## Finding a crystal with a set longitudinal speed of sound among crystals that contain aluminium

We search 14 crystals that contain aluminium for a longitudinal speed of sound of 5.745 km/s within 0.080 km/s, calculating each candidate separately with GFN1-xTB in tblite. The table below lists the mean atomic mass of each candidate, which is already known.

| candidate | structure | mean atomic mass (u) |
|---|---|---|
| AlGa4SbAs4 | R3m | 72.73 |
| Al3BAs2P2 | P3m1 | 37.94 |
| Al3GaAs2P2 | Pm | 45.31 |
| Al4As3P | Pm | 45.46 |
| AlGa2As3 | C222_1 | 65.20 |
| Al2GaAsP2 | Cm | 43.43 |
| Al4AsP3 | R3m | 34.47 |
| Al3In3AsP5 | Pmm2 | 54.60 |
| AlP | wurtzite | 28.98 |
| AlGaIn2AsP3 | Cm | 61.77 |
| Al2GaBAs4 | P-42m | 54.27 |
| Al3Ga2As4P | Imm2 | 55.11 |
| Al6Ga2As7P | Cm | 53.55 |
| Al2Ga2SbAs2P | Ama2 | 62.00 |

Among crystals that contain aluminium, a higher mean atomic mass mostly goes with a lower longitudinal speed of sound, according to earlier results. The search uses this to pick candidates.

The search begins with Al3Ga2As4P, which gives 5.061 km/s.

That is too low, so the next candidate has a lower mean atomic mass: Al3GaAs2P2, at 45.31 u. It gives 5.699 km/s.

The result falls within the tolerance of the target, so this crystal is the one sought, found after two runs.